At which biaxial strain in the (0001) plane does the volume per atom of LuY3O6 (R3) come to 15.083 Å³, within 0.030 Å³? We find out with PBE in GPAW. Our data set gives results at 0, +1.2, +2.4 and +3.6 % only.

At 0 % the calculation gives 14.493 Å³. Here stretching a crystal usually gives it more volume. Our result is too low, so +2.4 % is the sensible next step. It yields 14.863 Å³. The linear estimate from the last two runs is about +3.8 %. The nearest setting we can use is +3.6 %. The result is 15.062 Å³. That is close enough to 15.083 Å³, and we stop here after three runs.